Aim: find the share of N replaced by As at which GaN (wurtzite) has a mean nearest-neighbour distance of 2.29 Å (tolerance 0.03 Å). Method: PBEsol, run in VASP 6.6.1. The available settings are 0, 12.5, 50, 87.5 and 100 %. No runs are possible between or beyond them.

Run 1, at 12.5 %, gives 1.98 Å. Result below target, direction not yet known. A further run at 50 % gives 2.10 Å.

The change was in the right direction but too small. Continued to 87.5 %, which gives 2.29 Å. Inside the tolerance, so search finished. Total: three runs.